Finding the strain along [0001] under uniaxial stress at which CoNi3 (R-3m) reaches a given density

We wish to determine the strain along [0001] under uniaxial stress for which CoNi3 (R-3m) has a density of 9.44 g/cm³, allowing a tolerance of 0.01 g/cm³. Each trial is a calculation with PBEsol, carried out in Quantum ESPRESSO. Calculations are available only at the following settings: -1.5, -1, -0.5 and 0 %.

The calculation at 0 %, our starting point, gives 9.41 g/cm³. Because stretching a crystal usually lowers its density, a result that is too low tells us on which side of the current setting to look. The next run uses -0.5 % and yields 9.44 g/cm³. This lies within the tolerance of the target, and the search ends here after two runs.